**Searching crystals that contain aluminium for a given Young's modulus**

Which of 11 crystals that contain aluminium has a Young's modulus of 330.7 GPa, to within 10.0 GPa? The Young's modulus is calculated with PET-MAD-S 1.6+D3(BJ) in UPET, one candidate at a time. Earlier calculations give the mean nearest-neighbour distance of each candidate, as listed below.

| candidate | mean nearest-neighbour distance (Å) |
|---|---|
| Al2B3As2P3 (Cm) | 2.0782 |
| YScAlN3 (P3m1) | 2.2074 |
| AlGa4Sb5 (R3m) | 2.6440 |
| ScAl3B2N6 (P1) | 1.7030 |
| Al2GaBN4 (I-42m) | 1.7183 |
| Sc4AlGa2InN8 (Cm) | 2.1369 |
| Y4AlGa3N8 (Pm) | 2.0056 |
| AlIn5P6 (Pm) | 2.4775 |
| AlN (wurtzite) | 1.8817 |
| AlBPN (P-6m2) | 1.8190 |
| Al2AsPSe4S4 (P-4) | 2.2022 |

Earlier results suggest a rule for crystals that contain aluminium. Those with a larger mean nearest-neighbour distance mostly show a lower Young's modulus, and the next candidate is picked accordingly.

1. Al2AsPSe4S4 is calculated first and gives 22.9 GPa.
2. Too low. The next candidate should have a smaller mean nearest-neighbour distance, so ScAl3B2N6 (1.7030 Å) is tried. It gives 337.2 GPa.

That result meets the target of 330.7 GPa, and the search stops after two runs.